## Biaxial strain in the (001) plane as a handle on the mean nearest-neighbour distance of TiWSn4 (Fdd2)

I looked for the biaxial strain in the (001) plane that brings the mean nearest-neighbour distance of TiWSn4 (Fdd2) to 2.850 Å, within 0.002 Å, using PBEsol in VASP. The calculations can only be done at 0, +1.5, +3 and +4.5 %. Any answer has to come from that set.

The first run, at 0 %, gives 2.810 Å. The value so far is too low. Since stretching a crystal usually moves its atoms apart, the next setting to try is +3 %, which gave 2.841 Å.

From the last two runs, a linear estimate gives about +3.9 %. The next run is at +4.5 %, the closest setting available, and it gives 2.850 Å. +4.5 % does it, with 2.850 Å. The target of 2.850 Å was reached in three runs.